Finding the biaxial strain in the (001) plane at which CdTe (zinc blende) reaches a target minimum direct gap

We determine at what biaxial strain in the (001) plane the minimum direct gap of CdTe (zinc blende) comes to 0.742 eV within a tolerance of 0.007 eV. The calculations are carried out with RPBE in PySCF. The geometries entering the calculations had been obtained earlier by relaxation with PBEsol. The setup permits computations at 0, +0.5, +1 and +1.5 %, and no further settings are included in the series.

At 0 %, the starting point of the search, the result is 0.835 eV. The extreme setting used in the first run produced a value that was too high, which leaves only one side of the range open. The run with +1 % follows and gives 0.763 eV. From a straight line through the last two points, the target should lie at about +1.29 %. The closest setting that can be used is +1.5 %, which yields 0.729 eV. Between the neighbouring settings +1 % and +1.5 % the result passes the target of 0.742 eV, but neither lies within the tolerance, so no setting is found. The nearest is +1.5 %, which gives 0.729 eV. A linear interpolation between the two results reaches the target at roughly +1.31 %.